Which of the point defects in crystals that contain oxygen has the wanted change in volume per atom

Which of these 14 point defects in crystals that contain oxygen has a change in volume per atom of 4.34 %, within 0.40 %? To find out, we calculate the change in volume per atom candidate by candidate, with PBE in VASP. The following table gives the distance to the site's neighbours for each candidate, as obtained in earlier calculations.

| candidate | crystal structure | defect | mean distance to neighbours (Å) |
|---|---|---|---|
| NaTiO2 | R-3m | 25% Hf | 2.12 |
| TiCoO3 | R-3 | Hf-doped, cell of 40 atoms | 2.08 |
| BaSrO2 | P4/mmm | Y-doped, cell of 32 atoms | 2.39 |
| MgZn4O5 | I-4m2 | 10% Cl | 2.45 |
| HfGeSn2O8 | Cmm2 | Bi-doped, cell of 24 atoms | 2.22 |
| Zn2SiO4 | I-42d | B-doped, cell of 28 atoms | 1.49 |
| Ba2Ti6O13 | C2/m | 3.85% Cl | 2.40 |
| AlGaO3 | Cm | N-doped, cell of 30 atoms | 1.88 |
| Al3InO6 | R3 | Si-doped, cell of 40 atoms | 1.83 |
| Ba2ZnMoO6 | Fm-3m | N-doped, cell of 40 atoms | 1.93 |
| CuO | P4_2/mmc | 25% Cl, +1% biaxial strain in the (001) plane | 2.25 |
| BaSnO3 | cubic perovskite | In-doped, cell of 40 atoms | 2.16 |
| Ga2CdO4 | spinel | Pb-doped, cell of 28 atoms | 2.31 |
| MgZn3O4 | P3m1 | Al-doped, cell of 32 atoms | 1.82 |

To choose among the candidates, we use a trend seen in earlier results for point defects in crystals that contain oxygen: those with a larger distance to the site's neighbours mostly show a larger change in volume per atom.

For N-doped Ba2ZnMoO6, the first crystal we calculate, the change in volume per atom is 0.50 %.

We are below the target, and a crystal with a larger distance to the site's neighbours comes next: Bi-doped HfGeSn2O8, at 2.22 Å. Its result is 3.25 %.

The last two results give a linear estimate. The target should lie at a distance to the site's neighbours of about 2.33 Å. Among those left, Pb-doped Ga2CdO4 is closest at 2.31 Å. It yields 4.49 %.

This is close enough to the target, so we have found the crystal in question.